Finding the share of Sr replaced by Ca at which SrTe (rock salt) reaches a set maximum zone-centre vibration frequency

This search finds the share of Sr replaced by Ca that gives SrTe (rock salt) a maximum zone-centre vibration frequency of 127.17 cm⁻¹, within 2.00 cm⁻¹. Each run is a PET-OMAD-S calculation in UPET. No setting other than 0, 25, 50, 75 and 100 % can be run.

Run one, at 50 %: 147.82 cm⁻¹. Above the target, and with one run the way to go is unclear. The run at 25 % gives 137.19 cm⁻¹. By a linear estimate the target lies at about 1 %. The run at 0 %, the nearest setting, gives 126.31 cm⁻¹. This is within the tolerance, so the search ends.

The runs, in the order performed, are as follows.

| share replaced (%) | max. vibration at Γ (cm⁻¹) |
|---|---|
| 50 | 147.82 |
| 25 | 137.19 |
| 0 | 126.31 |